# Selecting from crystals of space group I-4 by band gap

We look among 10 crystals of space group I-4 for one whose band gap equals 5.124 eV to within 0.200 eV. Each candidate in turn receives an mBJ calculation in VASP. A relaxation with PBE precedes these calculations and fixes the crystal structures.

For every candidate the mean atomic mass is already known. The table gives it.

```
candidate	mean atomic mass (u)
LaLuNb2O8	52.31
AlGaCu2S4	44.00
GaAuGeSe4	93.60
Ga2CdTe4	108.89
Hg2SnSe4	119.40
Al2CdTe4	96.68
Ga5As4P	67.93
Zr2HfSiO8	43.08
SnSiO4	35.13
GaInCu2Se4	78.44
```

The choice of the next candidate follows a trend seen in earlier results for crystals of space group I-4: a higher mean atomic mass mostly comes with a smaller band gap.

1. The first candidate is GaInCu2Se4, and its band gap comes out as 0.541 eV.
2. Since the result falls short of the target, the next candidate has a lower mean atomic mass. We take SnSiO4 (35.13 u) and find 5.353 eV.
3. The last two results, joined by a straight line, point to a mean atomic mass of about 37.19 u. Of the candidates left, Zr2HfSiO8 (43.08 u) comes closest, and its calculation returns 5.107 eV.

With this crystal the search reaches its goal. It takes three runs in all.